I look for the biaxial strain in the (001) plane at which the volume per atom of NiCu7 (C2/m) comes to 11.445 Å³, within 0.030 Å³, using PBEsol in GPAW. I could only run the calculations at -1.2, 0, +1.2 and +2.4 %.

I start at 0 %, which gives 11.274 Å³.

The value so far is too low. Since stretching a crystal usually gives it more volume, I moved to +2.4 %, which gave 11.614 Å³.

The last two runs, joined by a straight line, point to about +1.2 %. I take +1.2 % as the nearest setting and obtain 11.446 Å³.

This is within the tolerance, so I stopped after three runs.